Screening crystals that contain germanium by mean nearest-neighbour distance

Among 10 crystals that contain germanium, I looked for one with a mean nearest-neighbour distance of 2.79 Å to within 0.03 Å, running PET-OMat-S in UPET on one candidate after the other. For each candidate the mean atomic mass is already available, as listed here.

| candidate | structure | mean atomic mass (u) |
|---|---|---|
| NaGe5 | P-42_1m | 64.4 |
| GeSnN2 | R3m | 54.8 |
| Fe3Ge2 | P-6m2 | 62.6 |
| Ti6Si2Ge | P-62m | 46.2 |
| ScTaGe4 | F222 | 86.1 |
| GeSn5 | P3m1 | 111.0 |
| ZnCu2GeSe4 | I-42m | 72.6 |
| HfSiGeSn3N8 | Pm | 53.4 |
| Ge3Sb4 | P6_3/m | 100.7 |
| Ge2N2O | Cmc2_1 | 37.9 |

Earlier results for crystals that contain germanium show that those with a higher mean atomic mass mostly have a larger mean nearest-neighbour distance. That guides the choice of the next candidate. Starting with HfSiGeSn3N8, the calculated mean nearest-neighbour distance is 1.91 Å. To bring the value up, the next candidate has a higher mean atomic mass: GeSn5 (111.0 u). The result is 2.79 Å. After two runs, the target is met by GeSn5 with 2.79 Å.